Calculations with PBE in GPAW are made one candidate at a time to find which of 12 films with (11-20) faces has a surface energy of 0.32 J/m², within 0.07 J/m². Values of mean nearest-neighbour distance for all candidates are available from previous calculations:

| candidate | crystal structure | film | mean nearest-neighbour distance (Å) |
|---|---|---|---|
| BeGeAsP(11-20) | R3m | 7.6 Å | 2.2343 |
| GaInBiAs(11-20) | R3m | 4.5 Å | 2.5788 |
| Al3As2P(11-20) | P3m1 | 6.0 Å | 2.4120 |
| Nb2C(11-20) | CdI2 type | 7.8 Å | 2.1191 |
| NaCoO2(11-20) | R-3m | 7.3 Å | 1.9996 |
| GaAs(11-20) | wurtzite | 4.1 Å | 2.4368 |
| GeSn2C(11-20) | P3m1 | 7.9 Å | 2.2911 |
| CaAl2Ge2(11-20) | P-3m1 | 8.4 Å | 2.6314 |
| TaGaC2(11-20) | R3m | 8.6 Å | 2.0051 |
| TaPbSe2(11-20) | P-6m2 | 7.0 Å | 2.6626 |
| AlWN2(11-20) | P3m1 | 4.5 Å | 1.8795 |
| Rb6AsP(11-20) | P-6m2 | 15.3 Å | 3.4605 |

As a guide, earlier data on films with (11-20) faces show that the surface energy is mostly lower for those whose mean nearest-neighbour distance is larger.

The calculation for AlWN2(11-20), chosen first, gives a surface energy of 1.50 J/m². With the result too high, the search turns to a larger mean nearest-neighbour distance. GaAs(11-20), with 2.4368 Å, gives 0.41 J/m². The value lies above the target, so GaInBiAs(11-20), whose mean nearest-neighbour distance is larger at 2.5788 Å, is calculated next. It gives 0.29 J/m². This crystal therefore meets the criterion, and the search stops after three runs.